We searched for the biaxial strain in the (0001) plane that brought the volume per atom of Si3Ge3N8 (P-6) to 11.80 Å³, within 0.04 Å³, using PBE calculations in the unnamed plane-wave code. Runs were limited to -2, -1, 0, +1 and +2 %, and the answer was sought among these settings only.

At 0 %, the first calculation gave 11.62 Å³. The next setting followed from physics: stretching a crystal usually gives it more volume. As the value was too low, we ran +2 %, which gave 12.00 Å³. A straight line through the last two runs reached the target at about +0.9 %. The nearest available setting was +1 %, which gave 11.81 Å³. The value fell within the tolerance around the target of 11.80 Å³, which ended the search.